**Finding the biaxial strain in the (0001) plane that gives LuSi2 (P6/mmm) the wanted volume per atom**

The target is a volume per atom of 17.70 Å³ for LuSi2 (P6/mmm), within 0.02 Å³, and the setting to be found is the biaxial strain in the (0001) plane. All runs use MACE-MPA-0 in MACE. Runs are possible at 0, +0.5, +1 and +1.5 % and at no other setting.

Starting at 0 %, the calculation gives 17.58 Å³. The value so far is too low. Since stretching a crystal usually gives it more volume, the next run moves to +1 %, which gives 17.84 Å³. A linear estimate from the last two runs puts the target at about +0.46 %. We run the nearest available setting, +0.5 %, and get 17.71 Å³. That is within the accepted range of the target, so the search finishes here.